Target: a band gap of 0.735 eV for WMoO6 (P4cc), within 0.006 eV. The setting varied is strain along [001] under uniaxial stress, and each run is carried out with PBEsol in VASP 6.6.1. The permitted settings are fixed at -1.5, -0.75, 0, +0.75 and +1.5 %, and no other values can be requested.

Starting at 0 % gives a value of 0.752 eV. Since the value is too high and one run gives no sense of direction, +0.75 % is tried next. The result is 0.783 eV. The last two runs, joined by a straight line, point to about -0.41 %. Running at the nearest available setting, -0.75 %, gives 0.724 eV. Neither -0.75 % nor 0 % gives a result within the tolerance, although the target of 0.735 eV lies between their values and no setting exists between them. The best available is -0.75 % with 0.724 eV. By straight-line interpolation, the target would be reached at about -0.46 %.